The share of Nb replaced by Ti is sought at which ZrNbN2 (P4/mmm) has a density of 7.0 g/cm³ (tolerance 0.1 g/cm³). Runs are done with PBEsol in Quantum ESPRESSO. The search is confined to 0, 33.3, 66.7 and 100 %, since runs are possible at these settings only.

Run 1 at 33.3 %: 7.5 g/cm³. Above target. A run at 100 % is added to determine the direction and returns 6.5 g/cm³. The last two runs, joined by a straight line, point to roughly 67 %. Run at 66.7 %: 7.0 g/cm³. The search ends here, since the result is close enough to the target. Total: three runs.

The table below lists all runs described above, in the order in which they were made.

| share replaced (%) | density (g/cm³) |
|---|---|
| 33.3 | 7.5 |
| 100 | 6.5 |
| 66.7 | 7.0 |